Among 11 crystals that contain cerium, the goal is a volume per atom of 11.3 Å³, within 0.5 Å³. Candidates are calculated individually with PET-OMat-S using UPET. Each candidate's mean atomic mass is known beforehand and shown below.

\begin{tabular}{lrr}
\hline
candidate & structure & mean atomic mass (u) \\
\hline
LiCe2ZnIn2 & P-6m2 & 97.03 \\
CeFeSi & P4/nmm & 74.68 \\
Ce2HfO6 & Immm & 61.64 \\
Ce2AlFeO6 & P4/mmm & 45.91 \\
Ce2AlRuO6 & P4/mmm & 50.43 \\
CeAg2As2 & P-3m1 & 101.14 \\
LaCeAl2Si2 & Imm2 & 64.86 \\
LaCeRu4 & F-43m & 113.88 \\
CeAuSb2 & P4/nmm & 145.15 \\
CeGa2Ni2 & I4/mmm & 79.39 \\
LaCeB8C4 & I4/mmm & 29.54 \\
\hline
\end{tabular}

For crystals that contain cerium, earlier results show that those with a higher mean atomic mass mostly have a larger volume per atom. That helps decide which candidate to try next.

The first candidate, LaCeRu4, gives 18.5 Å³.

Too high, so the next choice is CeFeSi, whose mean atomic mass is lower at 74.68 u. The result is 18.1 Å³.

This is too high. Going to a lower mean atomic mass leads to LaCeB8C4, at 29.54 u, which gives 9.3 Å³.

Drawing a straight line through the last two points, the target corresponds to a mean atomic mass near 39.80 u. The nearest remaining crystal is Ce2AlFeO6 (45.91 u), which gives 11.4 Å³.

That is within tolerance, so this crystal is the answer to the search.